Which of these 12 crystals that contain tin reaches a volume per atom of 33.379 Å³? A miss of up to 0.700 Å³ is allowed. We compute the volume per atom of one candidate after another, using r2SCAN in GPAW. We start from the mean atomic mass, which is known for all candidates:

| candidate | structure | mean atomic mass (u) |
|---|---|---|
| BaSnF6 | R-3 | 46.3 |
| ZrWSn2Se8 | C2/m | 95.4 |
| BaSrSn2S6 | Imm2 | 65.5 |
| NaSnN | P6_3mc | 51.9 |
| MgCo6Sn6 | P6/mmm | 83.9 |
| KSnP | P6_3/mmc | 62.9 |
| Pd2SiSn | Pmn2_1 | 89.9 |
| CdSnB4 | Pmmm | 45.7 |
| ZrSnPb2O6 | Fm-3m | 72.0 |
| SiGeSn2 | P-4m2 | 84.5 |
| ZnSnO2 | Imma | 54.0 |
| SiSn7 | Cm | 107.4 |

Earlier results for crystals that contain tin show a pattern. Those with a higher mean atomic mass mostly have a larger volume per atom. This guides our choice.

Our first choice is MgCo6Sn6. The calculation gives 15.792 Å³. This is below the target. Next comes SiSn7, whose mean atomic mass is higher: 107.4 u. It gives 33.004 Å³. The search ends here. This crystal is the one.